### Choosing the pressure for a target mean nearest-neighbour distance in SrO (rock salt)

Our goal here: a mean nearest-neighbour distance of 2.53 Å for SrO (rock salt), within 0.01 Å, by choosing the right pressure. All runs are done with PBE in SIESTA 5.4.2. The settings we are able to run are 0, 2, 4, 6 and 8 GPa, and no others.

The first setting is 0 GPa, which gives 2.59 Å. We know that pressure usually brings the atoms closer together. With the current value too high, that points towards 4 GPa, and the run there gives 2.56 Å. Drawing a straight line through the last two results, the target lies near 8.0 GPa. The nearest available setting, 8 GPa, gives 2.53 Å. This value is close enough to the target, and we stop after three runs.

To keep track of what was done, the runs are summarised here in the order they were made.

```
pressure (GPa)  mean nearest-neighbour distance (Å)
0                                              2.59
4                                              2.56
8                                              2.53
```